# Matching the Fermi velocity of WMo (Cmme) to a goal through the pressure

At what pressure does the Fermi velocity of WMo (Cmme) come to 7.440 ×10⁵ m/s, within 0.010 ×10⁵ m/s? Calculations with LDA in Quantum ESPRESSO answer this. The atomic positions and cell shapes were relaxed in advance, using PBEsol. The available settings are limited to 0, 3, 6 and 12 GPa.

Our first try is at 0 GPa, which gives 7.375 ×10⁵ m/s. The value from the first run, made at one end of the range of settings, is too low. The remaining candidates all lie on one side of it. Taking 6 GPa next, we get 7.489 ×10⁵ m/s. A straight line through the last two runs reaches the target at about 3.4 GPa. The nearest setting available is 3 GPa, which gives 7.434 ×10⁵ m/s. The result falls within the tolerance, so the search is finished after three runs.